**Strain along [1-100] under uniaxial stress as a means to set the effective hole mass of GaAlN2 (P3m1)**

At which strain along [1-100] under uniaxial stress does the effective hole mass of GaAlN2 (P3m1) come to 0.60 mₑ, within 0.01 mₑ? This is answered with PBE in the unnamed code. The calculations cover only the settings -1.5, -1, -0.5 and 0 %.

At 0 %, the first run gives 0.66 mₑ. Too high a result at the end of the range leaves only one direction open. The first run gave such a result. The next run therefore uses -0.5 %. It yields 0.64 mₑ. By a linear estimate from the last two runs, the target lies at about -1.50 %. The next run is at -1.5 %, the closest setting. It gives 0.58 mₑ. A linear estimate from the last two runs puts the target near -1.17 %. The closest available setting is -1 %, which gives 0.60 mₑ. That is within the tolerance, so no further run is needed.